This section searches 10 films that contain zirconium for one with a work function of 3.642 eV within 0.080 eV. Each candidate's work function is calculated in turn with PBEsol, using VASP. The candidates and their mean nearest-neighbour distance, as obtained in earlier calculations, are tabulated below.

<table>
<tr><th>candidate</th><th>crystal structure</th><th>film</th><th>mean nearest-neighbour distance (Å)</th></tr>
<tr><td>Zr3Si2Ge(110)</td><td>–</td><td>10 Å, Ge at the surface</td><td>2.68</td></tr>
<tr><td>ZrSiTe(100)</td><td>P4/nmm</td><td>7.4 Å</td><td>2.69</td></tr>
<tr><td>ZrTaC2(110)</td><td>P4/mmm</td><td>9.1 Å</td><td>2.20</td></tr>
<tr><td>Zr2VN3(010)</td><td>Immm</td><td>4.5 Å</td><td>2.14</td></tr>
<tr><td>ZrAgAu(110)</td><td>–</td><td>10 Å, Ag at the surface</td><td>2.86</td></tr>
<tr><td>Zr2Hf3N5(010)</td><td>Immm</td><td>9.0 Å</td><td>2.18</td></tr>
<tr><td>MgZr6Ti(111)</td><td>–</td><td>10 Å, Ti at the surface</td><td>2.95</td></tr>
<tr><td>Zr2GaBi(010)</td><td>Amm2</td><td>7.8 Å</td><td>2.81</td></tr>
<tr><td>ZrHfTiN3(010)</td><td>Imm2</td><td>8.9 Å</td><td>2.13</td></tr>
<tr><td>ZrMoP2(010)</td><td>Imm2</td><td>5.1 Å</td><td>2.43</td></tr>
</table>

In earlier work on films that contain zirconium, those with a larger mean nearest-neighbour distance were mostly found to have a larger work function. Candidates are picked with this in mind.

The search starts with Zr2Hf3N5(010), which gives 2.198 eV.

The result lies below the target. The next choice, ZrSiTe(100), has a larger mean nearest-neighbour distance of 2.69 Å and gives 4.491 eV.

A straight line through the two most recent results gives an estimated mean nearest-neighbour distance of 2.50 Å for the target. ZrMoP2(010), whose mean nearest-neighbour distance of 2.43 Å is the nearest available, gives 4.324 eV.

With the value above the target, a candidate with a smaller mean nearest-neighbour distance is needed, and ZrTaC2(110) (2.20 Å) gives 3.590 eV.

This crystal is therefore the one being looked for.